At what shear strain ε_xy does BeTe (zinc blende) reach a band gap of 2.25 eV, within 0.01 eV? To find out, I run calculations with r2SCAN in the unnamed plane-wave code. For reference, the settings that can be run are 0, +0.29, +0.57, +0.86, +1.14, +1.43, +1.71 and +2 %. Values in between cannot be computed directly.

The first run, at +1.71 %, gives 2.16 eV. Too low so far. Since a single run gives no direction, a second one follows at +0.57 %, with 2.32 eV. Linearly, the last two runs point to about +1.07 %. The run at +1.14 %, as close as the settings allow, gives 2.25 eV. This meets the target of 2.25 eV within the tolerance, which ends the search.